## Matching a target volume per atom within crystals that contain rubidium

Aim: find which of 10 crystals that contain rubidium has a volume per atom of 21.6 Å³, within 0.7 Å³. The volume per atom is calculated with PET-OMAD-S in UPET 0.3.1, one candidate at a time. The table gives the known mean atomic mass of each candidate.

```
candidate   structure  mean atomic mass (u)
RbI         rock salt                   106
RbH         rock salt                    43
Rb3TaO8         I-42m                    47
Rb4HgP2          R-3m                    86
CsRbLi4Cl6       C2/m                    38
RbCuO          I4/mmm                    55
Rb6BrCl5         Cmmm                    64
Rb3KF4          Pm-3m                    46
Rb2S             Pnma                    68
Rb2PtCl6        Fm-3m                    64
```

Guide for the search: in earlier results for crystals that contain rubidium, the volume per atom is mostly larger where the mean atomic mass is higher. Run 1 is for Rb6BrCl5. It gives 30.1 Å³. The last result is too high, so the search moves to a lower mean atomic mass. Rb3KF4 (46 u) gives 21.4 Å³. This crystal meets the target. The search is complete.